To find the share of Cu replaced by In at which YCu (CsCl type) had a mean nearest-neighbour distance of 2.99 Å, within 0.01 Å, a series of r2SCAN calculations was run in the unnamed plane-wave code. Runs could be performed only at 0, 25, 50, 75 and 100 %.

A first run was made at 50 % and gave 3.15 Å. Too high a value had been obtained, and with only one run the direction was unclear. At 0 %, the second run gave 3.00 Å. This met the target within the tolerance, which concluded the search.